## Search over pressure for a target density in Ba2ZrHfTe6 (P-3m1)

The question for this part of the work was at what pressure the density of Ba2ZrHfTe6 (P-3m1) comes to 6.562 g/cm³, within 0.030 g/cm³. We answered it with PBE calculations in VASP 6.6.1. Only the settings 0, 1, 2 and 3 GPa were available for runs, and no values between them have been computed.

The search opened with a run at 0 GPa, which gave 6.208 g/cm³.

Since pressure raises the density, and the value found so far was too low, the search shifted to 1 GPa, where the result was 6.396 g/cm³.

A linear estimate from the latest two points places the target at roughly 1.9 GPa, and the run at the nearest setting, 2 GPa, returned 6.563 g/cm³.

The result matches the target of 6.562 g/cm³ within the tolerance, and with three runs made the search was finished.

All of the runs described above appear in the next table, listed in the sequence in which they were made.

```
pressure (GPa)  density (g/cm³)
0                         6.208
1                         6.396
2                         6.563
```